Finding the share of Mg replaced by Zn that gives MgO (rock salt) a chosen electronic permittivity

At which share of Mg replaced by Zn does the electronic permittivity of MgO (rock salt) reach 3.8, within 0.1? Calculations with PBEsol in VASP 6.6.1 answer this. Calculations are available only at 0, 25, 50, 75 and 100 %.

Starting at 0 %, the value is 3.2. Too low at the end of the range: the first run leaves only one side to search. Running 50 % next gives 4.3. The last two runs, joined by a straight line, point to about 27 %. At 25 %, the nearest available setting, the value is 3.7. That is close enough to 3.8. The search needed three runs in all.